Tuning the band gap of MoS2 (single layer) through the strain along a shortest lattice vector under uniaxial stress

Our aim is to find the strain along a shortest lattice vector under uniaxial stress at which MoS2 (single layer) has a band gap of 1.66 eV, within 0.01 eV. To this end we carry out a series of r2SCAN calculations in VASP. The crystal structures used here had been relaxed beforehand with PBE. We should keep in mind that runs are possible only at -2, -1, 0, +1 and +2 %.

The first run, at 0 %, gives 1.75 eV. We are above the target and need a second point to see which way to go. At +1 % the calculation gives 1.66 eV. Since this is within the tolerance of the target, the search ends at this point.